At which biaxial strain in the (110) plane does the maximum atomic spin moment of MnFeNi6 (P4/mmm) reach 3.380 μB, within 0.008 μB? Calculations with PBEsol in SIESTA 5.4.2 answer this. The structures used here were relaxed with PBE before these calculations were made. Only the values -2.4, -1.2, 0, +1.2 and +2.4 % can be sampled in the calculations.

The starting point is +1.2 %. It gives 3.404 μB. The result is above the target. A single run cannot show the direction, so the next run is at -1.2 %. It gives 3.325 μB. A straight line through the last two runs reaches the target at about +0.5 %. The nearest available setting is 0 %, which gives 3.364 μB. The search stops here with no result within the tolerance. The neighbouring settings 0 % and +1.2 % bracket the target of 3.380 μB. The closer one is 0 %, at 3.364 μB. A linear estimate between them puts the target at about +0.5 %.